To find which of 12 crystals that contain lead came to a formation energy of -3.22 eV/atom, within 0.20 eV/atom, candidates were calculated singly in the unnamed plane-wave code with LDA.

The mean atomic mass was already known for each candidate and is listed below.

| candidate | structure | mean atomic mass (u) |
|---|---|---|
| Cs2Pb2Br3Cl3 | Pmmm | 102.6 |
| CaZr2PbO6 | P4/mmm | 52.6 |
| VSnPbC | Pmm2 | 97.2 |
| Si2Pb3C | I-4m2 | 115.0 |
| CdPbTe2 | R-3m | 143.7 |
| Hf2Sn2Pb3C3 | R3m | 125.2 |
| TaPbS2 | P6_3/mmc | 113.1 |
| SrTiSnPbO6 | Pmm2 | 55.7 |
| CaHf2PbO6 | P4/mmm | 70.0 |
| MgZn3Pb2Se6 | P31m | 92.4 |
| Ge2Pb2Te3Se2S | Cm | 113.2 |
| SrSn2PbO6 | P4/mmm | 62.8 |

Among crystals that contain lead, a higher mean atomic mass had mostly gone with a higher formation energy in earlier results. The choice was guided by this. The calculation for Cs2Pb2Br3Cl3, the starting candidate, gave -1.58 eV/atom. To bring the value down, CaHf2PbO6 was calculated next, its mean atomic mass being 70.0 u and thus lower. The result was -3.15 eV/atom. As this crystal met the target of -3.22 eV/atom, it was taken as the result of the search.